### Target volume per atom among crystals that contain selenium

Among 14 crystals that contain selenium, we search for one with a volume per atom of 17.8 Å³, within 0.5 Å³. Candidates are calculated one at a time with SevenNet-l3i5 in SevenNet. The candidates, with their known mean atomic mass:

| candidate | structure | mean atomic mass (u) |
|---|---|---|
| Al3GaTe3Se | Immm | 76.55 |
| CdHg4Se5 | Imm2 | 130.96 |
| Cd5Se3S2 | C2/m | 86.31 |
| Mg2SeS | P4/mmm | 39.91 |
| W3SeO12 | Pmm2 | 51.40 |
| Y2SeO2 | P-3m1 | 57.76 |
| OsSe2 | Pnnm | 116.06 |
| Zn4Se3S | P-43m | 66.31 |
| Bi8Te3SeO8 | C2/m | 113.08 |
| ZnCd5Se3S3 | P3m1 | 80.04 |
| SnSe2O6 | P2_1/c | 41.41 |
| Sn3Se2S | Cmmm | 91.02 |
| Zn2SeO | Cmmm | 56.43 |
| Sn8Te3Se3S2 | Pmm2 | 102.09 |

The choice is guided by earlier results for crystals that contain selenium: where the mean atomic mass is higher, the volume per atom is mostly larger as well.

1. The search begins with Al3GaTe3Se, at 24.1 Å³.
2. Since the value exceeds the target, SnSe2O6 follows, with a lower mean atomic mass (41.41 u) and a result of 16.0 Å³.
3. A straight line through the last two results puts the target at a mean atomic mass of about 49.22 u. Of those left, W3SeO12 comes nearest (51.40 u) and gives 13.9 Å³.
4. W3SeO12 takes the result further from the target, contrary to expectation from its mean atomic mass. Other factors matter, and the search continues. Since the value falls short of the target, Zn4Se3S follows, with a higher mean atomic mass (66.31 u) and a result of 22.8 Å³.
5. Linear estimation from the last two results suggests a mean atomic mass near 57.93 u. Among the remaining crystals, Y2SeO2 with 57.76 u is closest and gives 17.7 Å³.

The result is within tolerance, and the search ends with this crystal after five runs.